There are 11 niobium vacancies in crystals that contain sulfur to choose from. We look for one with a defect formation energy of 4.394 eV, within 0.090 eV, calculating one candidate at a time with PBE+D3(BJ) in VASP. The outward shift of the neighbours of each candidate has been calculated before. The table that follows reports these results.

```
candidate	crystal structure	defect	mean outward shift of neighbours (Å)
TaNb3S8	P2/m	Nb vacancy (site 3 of 3), cell of 23 atoms	-0.07
Nb2W2Se5S3	P3m1	Nb vacancy (next to 6 Se), cell of 35 atoms	-0.09
NbWSe3S	P3m1	Nb vacancy, cell of 23 atoms	0.04
NbSeS	P-6m2	Nb vacancy (next to 6 S), cell of 23 atoms	0.03
NbWS4	Pmmn	Nb vacancy, cell of 23 atoms	0.03
NbMoSe2S2	P3m1	Nb vacancy, cell of 23 atoms	0.03
NbS2Cl2	C2/m	Nb vacancy, cell of 29 atoms	-0.01
NbS2	CdI2 type	Nb vacancy, +1% biaxial strain in the (0001) plane, cell of 26 atoms	-0.03
Nb2TeS3	P3m1	Nb vacancy (6-fold site), cell of 23 atoms	0.08
NbMoS4	Pmma	Nb vacancy, cell of 23 atoms	0.03
NbWSe2S2	P-6m2	Nb vacancy, cell of 23 atoms	-0.02
```

In earlier results for niobium vacancies in crystals that contain sulfur, the outward shift of the neighbours and the defect formation energy mostly rise together, so a larger outward shift of the neighbours points to a higher defect formation energy. This rule informs the choice.

For the Nb vacancy in NbWS4, the first candidate, the calculation yields 6.476 eV.

The next candidate, the Nb vacancy in Nb2W2Se5S3, has a smaller outward shift of the neighbours of -0.09 Å, since the last result was too high. It gives 4.399 eV.

The result falls within the tolerance around the target. This crystal is therefore the one looked for, found after two runs.